Which of the crystals that contain tin has the wanted net spin moment per atom

This entry searches 8 crystals that contain tin for one with a net spin moment per atom of 0.11 μB, within 0.01 μB. Candidates are calculated one by one with r2SCAN+rVV10 in VASP. The calculations use structures relaxed beforehand with PBE+D3(BJ).

The table below gives the density of states near the Fermi level of every candidate. These values come from earlier calculations.

| candidate | structure | DOS within 0.2 eV of the Fermi level (states/eV per atom) |
|---|---|---|
| VSnTe4 | P3m1 | 0.64 |
| VSnSe2S2 | P3m1 | 0.36 |
| VSnSe4 | P-3m1 | 0.44 |
| VSnTe4 | P2/m | 0.62 |
| VSn2Se3S3 | Cm | 0.27 |
| VSnSe3S | P3m1 | 0.36 |
| VSn2Se6 | P-3m1 | 0.33 |
| VSnSe4 | P3m1 | 0.43 |

In earlier data on crystals that contain tin, candidates whose density of states near the Fermi level is higher mostly also have a net spin moment per atom that is larger. The next pick relies on this.

1. The first candidate is VSnSe4 (P3m1). Its net spin moment per atom is 0.18 μB.
2. This is too high. The next candidate is VSn2Se3S3, whose density of states near the Fermi level is lower, at 0.27 states/eV per atom. It gives 0.11 μB.

That matches 0.11 μB. Search done after two runs.